The aim is to find, among 15 crystals that contain niobium, one with a density of 3.18 g/cm³, within 0.20 g/cm³. Candidates are calculated one at a time with PBE in the unnamed plane-wave code.

For every candidate, the mean atomic mass is known in advance:

```
candidate   structure  mean atomic mass (u)
Hf3NbO           R-3m                   129
Nb3C4           Pm-3m                    47
KNbO2            Immm                    41
Sr2NbH4        I4/mmm                    39
Ti2NbC3        I4/mmm                    37
Nb5N             I4/m                    80
Nb3Cr           Fm-3m                    83
CaNb        CsCl type                    66
NaHf3NbBi3       P6mm                   160
Hf2NbN2         P-6m2                    96
Nb2C3          P4/mmm                    44
Nb2PtSe5         C2/c                    97
NbC3         P6_3/mmc                    32
ZrNb3N          P-6m2                    77
NbC4            Pm-3m                    28
```

In earlier results for crystals that contain niobium, crystals with a higher mean atomic mass mostly show a higher density, and the candidates are chosen accordingly.

Hf3NbO is the first candidate. Its density is 8.68 g/cm³.

NbC4 follows, as its mean atomic mass of 28 u is lower and the last result was too high. The result is 3.22 g/cm³.

Here the result falls within the tolerance, identifying this crystal as the one looked for.